**Identification among crystals that contain aluminium of a crystal with a given effective electron mass**

The aim is to identify, among 11 crystals that contain aluminium, one whose effective electron mass equals 0.096 mₑ within 0.020 mₑ. Each candidate is calculated separately in SIESTA using PW91. Relaxation of the crystal structures had been carried out beforehand with PBEsol.

For each candidate, the band gap is available from earlier work and appears in the table below.

| candidate | structure | band gap (eV) |
|---|---|---|
| AlGaInP3 | C222 | 1.521 |
| AlAgGe2O6 | R-3 | 1.937 |
| Al4GaInSb2As4 | Cm | 0.848 |
| AlB2PN2 | P3m1 | 0.797 |
| AlGa2AsP2 | P3m1 | 1.365 |
| Al5GaAs6 | P3m1 | 1.340 |
| LaAlO3 | P2_1/m | 4.514 |
| Al5GaP6 | P3m1 | 1.707 |
| Al2GaIn2As5 | Cm | 0.698 |
| Sc2AlGaO6 | R3 | 4.404 |
| Al5GaN6 | P3m1 | 3.619 |

Earlier results for crystals that contain aluminium show that those with a larger band gap mostly have a larger effective electron mass. This trend guides the choice of the next candidate.

1. For the first candidate, AlGaInP3, the calculation yields 0.200 mₑ.
2. With the value too high, Al5GaAs6 is chosen next for its smaller band gap of 1.340 eV. The calculation returns 0.121 mₑ.
3. That is too high, so the next candidate has a smaller band gap: Al4GaInSb2As4, at 0.848 eV. It gives 0.084 mₑ.

The result is within the tolerance, and the search ends with this crystal.